Control of the share of Ru replaced by Rh to set the density of states near the Fermi level of Ru (hcp)

The target is a density of states near the Fermi level of 0.917 states/eV per atom ± 0.040 states/eV per atom for Ru (hcp). The share of Ru replaced by Rh is varied and each setting is evaluated with LAK in VASP 6.6.1. Input structures were relaxed with PBE in a separate step. Calculations are available only at the following settings: 0, 25, 50, 75 and 100 %.

The search starts at 0 %, giving 0.813 states/eV per atom. With the first result, obtained at the end of the range, lying below the target, the remaining candidates all lie on one side. 25 % follows and yields 0.938 states/eV per atom. As this is within tolerance of the target value, no further runs are needed.